The task is to find which of 10 crystals of two elements has a bulk modulus of 25.9 GPa, within 4.0 GPa. The bulk modulus is calculated for one candidate at a time with LDA in CP2K 2026.2. The candidates and their volume per atom, known from earlier calculations, are as follows.

| candidate | volume per atom (Å³) |
|---|---|
| GaS (P6_3/mmc) | 20.652 |
| ZrSe2 (P2_1/c) | 22.212 |
| BN (R3m) | 8.709 |
| GaAs (Pa-3) | 20.397 |
| CaSn3 (Cu3Au type) | 25.058 |
| YIn3 (Cu3Au type) | 22.968 |
| BN (rock salt) | 5.201 |
| CaCd3 (Cu3Au type) | 22.773 |
| InCl (Cmcm) | 26.167 |
| ZnSe (P4/nmm) | 21.195 |

For crystals of two elements, earlier results indicate that the bulk modulus is mostly lower where the volume per atom is larger. This trend is used to select the next candidate.

The first calculation, for GaAs, gives 71.0 GPa. Since the value exceeds the target, the search moves to a larger volume per atom and takes YIn3 (22.968 Å³). Its result is 70.9 GPa. With the value too high, the next choice is InCl, whose volume per atom of 26.167 Å³ is larger. The calculation gives 27.7 GPa. With this result the target of 25.9 GPa is met within the tolerance, and the search among the crystals ends here.